The aim is to find the pressure for which TaNbO4 (Pmn2_1) has a mean nearest-neighbour distance of 1.9616 Å, to within 0.0020 Å. Calculations with MACE-MPA-0, carried out in MACE, serve this purpose. Only the settings 0, 5, 10 and 20 GPa are accessible to calculation.

A first calculation is carried out at 0 GPa and returns 1.9920 Å.

It is known that pressure usually brings the atoms closer together. As the value at this stage is too high, the search proceeds to 10 GPa, which gives 1.9731 Å.

A linear estimate based on the last two results places the target near 16.1 GPa. The run is therefore made at 20 GPa, the closest available setting, and yields 1.9611 Å.

This value lies within the tolerance, and the search concludes.